The task was to find, by calculation with PBE in CP2K, the biaxial strain in the (100) plane at which Hf2GeSnO8 (Immm) has a mean nearest-neighbour distance of 2.007 Å within 0.001 Å. Keep in mind that we can run it at -0.5, 0, +0.5 and +1 %, and at no other setting.

At 0 %, the first calculation gave 2.004 Å.
Up to now the value is too low. It is known that stretching a crystal usually moves its atoms apart. Following that, the search moves on to +0.5 %, where the result is 2.007 Å.
That meets the target within the tolerance, so there was no need to go further. In all, the search used two runs.